At which thickness of a film with (11-20) faces does the mean nearest-neighbour distance of MoC (WC type) reach 2.0760 Å, within 0.0030 Å? To answer this, calculations with PBE in Quantum ESPRESSO 7.5 are run at several settings. Runs can be made at 4.4, 5.8, 7.3 and 8.8 Å, but not at values in between or beyond these.

Starting at 7.3 Å, we obtain 2.1148 Å. The result is too high, but a single run leaves the direction open. A second calculation at 8.8 Å gives 2.1271 Å. The direction proved wrong, so we go to the other side, to 4.4 Å, where the result is 2.0744 Å. That is within the tolerance around the target of 2.0760 Å, which brings the search to an end.